The task is to find the strain along [0001] under uniaxial stress at which WSiGe (P3_212) has a density of 11.16 g/cm³, within 0.01 g/cm³. The runs use MACE-MPA-0 in MACE. Runs can be made only at -1.5, -0.75, 0, +0.75 and +1.5 %. Settings in between cannot be run.

The search begins at 0 %, with a result of 11.10 g/cm³.

Because stretching a crystal usually lowers its density and the current value is too low, the next setting to try is −0.75 %. This yields 11.13 g/cm³.

A straight line through the last two runs reaches the target at about −1.50 %. The nearest available setting is −1.5 %. It gives 11.16 g/cm³.

The tolerance is met. The search stops here.